To determine the strain along [100] under uniaxial stress that gives Al2SbP (P-4m2) a uniaxial stress of 1.76 GPa (within 0.20 GPa), I performed calculations with PBEsol in Quantum ESPRESSO. The available data are limited to the settings -2, -1, +1 and +2 %.

A first calculation at -1 % yields -1.00 GPa. It is known that more stretching needs more tensile stress. With the current value too low, this points me towards +1 %, where the result is 0.96 GPa.

A straight line through the last two runs reaches the target at about +1.8 %. The nearest available setting is +2 %, and there I obtain 1.87 GPa. This lies within the tolerance of the target, so I end the search here, after three runs.